## Finding a crystal with a chosen volume per atom among crystals that contain calcium

Calculations with r2SCAN in VASP 6.6.1 are used to find, among 14 crystals that contain calcium, one whose volume per atom is 14.0 Å³ within 0.7 Å³. Candidates are taken one at a time. The search is guided by the mean atomic mass, known for all candidates and given below.

<table>
<tr><th>candidate</th><th>mean atomic mass (u)</th></tr>
<tr><td>Ca2PI (R-3m)</td><td>59.51</td></tr>
<tr><td>Sr3CaSi8 (C222)</td><td>43.97</td></tr>
<tr><td>CaZrO3 (P4mm)</td><td>35.86</td></tr>
<tr><td>CaC2 (R-3m)</td><td>21.37</td></tr>
<tr><td>CaTiO3 (Amm2)</td><td>27.19</td></tr>
<tr><td>SrCa2N2 (P-3m1)</td><td>39.16</td></tr>
<tr><td>Ca4InBi (P4mm)</td><td>80.69</td></tr>
<tr><td>CaRuO3 (cubic perovskite)</td><td>37.83</td></tr>
<tr><td>CaZrO3 (Imma)</td><td>35.86</td></tr>
<tr><td>CaAl2O4 (P2_1/m)</td><td>22.58</td></tr>
<tr><td>CaGa2 (P6_3/mmc)</td><td>59.84</td></tr>
<tr><td>CaSnO3 (R3m)</td><td>41.36</td></tr>
<tr><td>SrCa3Pb12 (Im-3m)</td><td>168.39</td></tr>
<tr><td>CaTeO4 (Cmcm)</td><td>38.61</td></tr>
</table>

In earlier results for crystals that contain calcium, a larger volume per atom was mostly found where the mean atomic mass was higher. This relation, limited to crystals that contain calcium, is used to select candidates. For CaTiO3, the first candidate, the volume per atom comes out at 11.6 Å³. The result is below the target, which points to a crystal with a higher mean atomic mass. CaTeO4, whose mean atomic mass is 38.61 u, gives 15.3 Å³. This is too high, so the next candidate has a lower mean atomic mass: CaZrO3 (P4mm), with 35.86 u. It gives 14.2 Å³. Being within the tolerance, this crystal satisfies the search, and no further candidates are examined.